Which of 9 crystals of space group Fm-3m has a formation energy of -2.150 eV/atom, within 0.100 eV/atom? This is found by calculations with PBEsol in Quantum ESPRESSO 7.5, one candidate at a time. The table below gives the known mean atomic mass of every candidate.

```
candidate  mean atomic mass (u)
In3Ge                     104.3
Ni7W                       74.3
BaNb2PbO6                  62.6
TaNb3                     114.9
Hg6Mo                     185.6
SrTi2PbO6                  48.7
Ba2TaFeO6                  60.7
BaSrRu2O6                  52.3
Rb3W                      110.1
```

For crystals of space group Fm-3m, earlier results indicate that mean atomic mass and formation energy mostly rise together. The candidates are chosen with this in mind.

For Ni7W, taken first, a formation energy of 0.005 eV/atom is found.

The result is too high. A lower mean atomic mass is therefore sought. BaSrRu2O6 is chosen (52.3 u), and it gives -1.852 eV/atom.

The target is placed at a mean atomic mass of about 48.8 u by a straight line. The nearest candidate left is SrTi2PbO6, with 48.7 u. It gives -2.831 eV/atom.

Among the untried candidates, none has a mean atomic mass between 48.7 u and 52.3 u. This interval is where the wanted crystal is expected, given the results so far and the search rule. The search is therefore ended without a hit. The closest value was -1.852 eV/atom, for BaSrRu2O6.